# Screening crystals of space group P-3m1 for a chosen maximum zone-centre phonon frequency without LO shift

The question is which of 11 crystals of space group P-3m1 has a maximum zone-centre phonon frequency without LO shift of 215 cm⁻¹. A tolerance of 20 cm⁻¹ is allowed. Each candidate is calculated one at a time with PBE in VASP 6.6.1. We already know the mean atomic mass of every candidate. The table lists these values.

```
candidate    mean atomic mass (u)
BaCd2P2                      84.8
Lu3C2I                      112.6
Nb2W                        123.2
CsTlCl2                     102.0
Ca2Li2Mg2O5                  20.2
Mg2CdAs2                     62.2
Rb2PtSi2                     84.4
Gd2O3                        72.5
Hg3SeS2                     124.1
CsCu3O2                      59.3
LuScAl2O6                    37.0
```

Earlier results for crystals of space group P-3m1 show a pattern. Those with a higher mean atomic mass mostly have a lower maximum zone-centre phonon frequency without LO shift. This guides the choice.

1. First candidate: Ca2Li2Mg2O5, with a maximum zone-centre phonon frequency without LO shift of 632 cm⁻¹.
2. The result lies above the target. So we move to a higher mean atomic mass. Rb2PtSi2, with 84.4 u, gives 650 cm⁻¹.
3. Rb2PtSi2 breaks the rule of thumb. Its result moved away from the target. The mean atomic mass does not settle the matter alone. We keep searching. We are above the target. The next crystal, Hg3SeS2, has a higher mean atomic mass (124.1 u) and gives 192 cm⁻¹.
4. The last two results define a straight line. It reaches the target at a mean atomic mass of roughly 122.1 u. The nearest candidate left is Nb2W, at 123.2 u, which gives 213 cm⁻¹.

213 cm⁻¹ is close enough to 215 cm⁻¹. So Nb2W is the answer, found after four runs.